# Finding the share of Si replaced by Sn at which ZnSiO3 (R-3) reaches a wanted maximum gap near the Fermi level

We look for the share of Si replaced by Sn at which ZnSiO3 (R-3) has a maximum gap near the Fermi level of 7.464 eV (to within 0.050 eV), using DD-r2SCANH in VASP. All structures had been relaxed with HSE06 before these calculations. Runs can be performed at 0, 7.14, 12.5 and 25 %, but not at any intermediate setting.

Starting at 7.14 %, we obtain 7.092 eV.

Too low so far. To see which way to move, we add a run at 12.5 %, giving 6.862 eV.

The last step went the wrong way, so we try 0 %, on the other side, which gives 7.497 eV.

The result falls within the tolerance, and no further runs are needed.